Calculations with r2SCAN in GPAW are used to find the pressure at which the band gap of LuTaO4 (P-4m2) equals 2.46 eV within 0.01 eV. The structures used here had earlier been relaxed with PBEsol. The choice is limited to 0, 5, 10 and 15 GPa, since calculations are possible at these settings and at no others.

At 0 GPa, the first calculation gives 2.50 eV.

The opening run, at the extreme setting, gave a value above the target. That leaves settings on a single side, and 10 GPa came next, with a result of 2.41 eV.

The last two runs, joined by a straight line, point to about 4.4 GPa. At 5 GPa, the nearest available setting, the result is 2.46 eV.

This is within the tolerance. The search is complete after three runs.